Locating a target volume per atom within crystals of three elements

This search determines which of 12 crystals of three elements reaches a volume per atom of 13.965 Å³ within 0.900 Å³. The volume per atom is obtained with SCAN in VASP, for one candidate per run. The mean atomic mass of each candidate is already known and is listed below.

| candidate | structure | mean atomic mass (u) |
|---|---|---|
| LuScO3 | R-3c | 53.6 |
| AlInAs2 | P3m1 | 72.9 |
| CsHgF3 | cubic perovskite | 78.1 |
| KAgCl2 | P-3m1 | 54.5 |
| AlGaO3 | R3m | 28.9 |
| Hf2CdAg | P4mm | 144.3 |
| Sr3Hf2O7 | I4/mmm | 61.0 |
| SnPb3Te4 | Cmmm | 156.3 |
| ScInN2 | P4/mmm | 46.9 |
| GeSnPb6 | P-42m | 179.3 |
| InBiTe2 | R-3m | 144.8 |
| RbLiSe | P4/nmm | 57.1 |

Earlier results for crystals of three elements show that those with a higher mean atomic mass mostly have a larger volume per atom. This guides the choice of candidates.

For SnPb3Te4, the first crystal calculated, the volume per atom comes out as 33.735 Å³. Since the value exceeds the target, the search moves to a lower mean atomic mass. ScInN2, at 46.9 u, gives 12.033 Å³. The two most recent results, on a straight line, reach the target at a mean atomic mass of approximately 56.6 u. Calculated next: RbLiSe (57.1 u), with 26.394 Å³. From a linear estimate, the target corresponds to a mean atomic mass near 48.3 u. LuScO3, with 53.6 u, is the nearest remaining choice and gives 13.312 Å³. This crystal meets the criterion, which concludes the search.